Which of 8 crystals of space group I4/mmm that contain oxygen has an elastic constant C13 of 117.00 GPa, within 3.00 GPa, is settled here by calculating the candidates one after another with PET-MAD-S 1.6 in UPET 0.3.1.

The table below lists the mean nearest-neighbour distance of each candidate, taken from earlier calculations.

```
candidate  mean nearest-neighbour distance (Å)
Ba2ZrO4                                  2.254
Zr2N2O                                   2.044
Ba3PtO4                                  2.310
Bi2SeO2                                  2.513
Bi2TeO2                                  2.559
Ba2HfO4                                  2.247
Ti2N2O                                   1.888
Bi2SO2                                   2.488
```

Earlier results for crystals of space group I4/mmm that contain oxygen show that those with a larger mean nearest-neighbour distance mostly have a lower elastic constant C13. This guides the choice among the candidates.

First, Ba2ZrO4 is calculated, giving an elastic constant C13 of 63.88 GPa. To bring the value up, the next candidate is Ti2N2O, whose mean nearest-neighbour distance is smaller at 1.888 Å. The result is 115.14 GPa. Here the tolerance is met, and this crystal is the one that was looked for.